The task was to find the biaxial strain in the (0001) plane that brought the strain normal to the plane of Si3Ge3N8 (P-6) to -0.53 %, within 0.10 %. Calculations were done with PBEsol in VASP 6.6.1. The available runs covered -3, -1.5, +1.5 and +3 % and no other settings.

A first run at -3 % gave 1.46 %. -1.5 % came next and gave 0.69 %. It was chosen because the value had been too high and a crystal that is stretched in a plane usually gets thinner across it. Following a straight line through the previous two runs to about +0.9 %, we ran at the nearest setting, +1.5 %, and obtained -0.59 %. This was within the tolerance, and the search ended after three runs.

The runs are listed below in the order in which they were done.

| strain (%) | normal strain (%) |
|---|---|
| -3 | 1.46 |
| -1.5 | 0.69 |
| 1.5 | -0.59 |